## The biaxial strain in the (11-20) plane that gives In3Ni2 (P-3m1) a chosen volume per atom

For In3Ni2 (P-3m1), the volume per atom depends on biaxial strain in the (11-20) plane. The aim is a value of 17.64 Å³, within 0.03 Å³. The calculations are done with PBEsol in SIESTA. The settings at which a calculation may be performed are restricted to -1, 0, +1 and +2 %.

The first run is at 0 %. It gives 17.46 Å³. So far the result was too low. It is known that stretching a crystal usually gives it more volume. That pointed to +2 % as the next setting. The run gave 17.84 Å³. A straight line through the last two runs reaches the target at about +0.9 %. The nearest available setting is +1 %. It gives 17.64 Å³. The target is met within the tolerance. That ends the search after three runs.

Here are all the runs described above. They are listed in the order they were made.

```
strain (%)  volume per atom (Å³)
0                          17.46
2                          17.84
1                          17.64
```